Screening crystals that contain germanium by minimum direct gap

Which of 9 crystals that contain germanium has a minimum direct gap of 1.846 eV, within 0.050 eV? We calculated the minimum direct gap one candidate at a time with PBEsol in SIESTA 5.4.2. All structures were relaxed with PBE before these calculations. The candidates and their known mean atomic mass are as follows.

| candidate | structure | mean atomic mass (u) |
|---|---|---|
| SiGe5N8 | Pm | 35.95 |
| Ag2GeS3 | Cmc2_1 | 64.09 |
| ZrGe3Sn2O9 | P-3m1 | 46.03 |
| Al2SiGeO7 | Cm | 24.24 |
| Mg2ZnGeO4 | Amm2 | 31.33 |
| SiGeO4 | Cmmm | 27.45 |
| ZrGeO4 | Cmmm | 37.98 |
| GeO2 | Fd-3m | 34.88 |
| K2MgGeO4 | F-43m | 29.89 |

In earlier results for crystals that contain germanium, the minimum direct gap was mostly smaller where the mean atomic mass was higher. The search uses this as a guide.

1. The search began with SiGe5N8, with a result of 2.309 eV.
2. Too high, so a higher mean atomic mass was needed next. ZrGe3Sn2O9, with a mean atomic mass of 46.03 u, yields 2.042 eV.
3. The value is above the target, and the next candidate therefore has a higher mean atomic mass. For Ag2GeS3, with 64.09 u, the result is 0.582 eV.

Taken together, the results so far and the rule guiding the search place the wanted crystal at a mean atomic mass between 46.03 u and 64.09 u, but none of the remaining untried candidates falls in that range. The closest result was that of ZrGe3Sn2O9, at 2.042 eV, so the search ends here after three runs without a match.